At which biaxial strain in the (100) plane does the density of Ni2Pt2Si3Ge (Pm) come to 10.01 g/cm³, within 0.02 g/cm³? We find out with PBEsol in CP2K. We can run the calculation only at -1.6, -0.8, 0, +0.8 and +1.6 %.

Run one uses 0 % and yields 9.93 g/cm³. Physics points the way here: stretching a crystal usually lowers its density. With the value too low, we pick −1.6 %. The result is 10.10 g/cm³. The last two runs give a linear estimate of about −0.75 %. We choose −0.8 %, the closest setting, and find 10.02 g/cm³. The result is within the tolerance, so no further run is needed.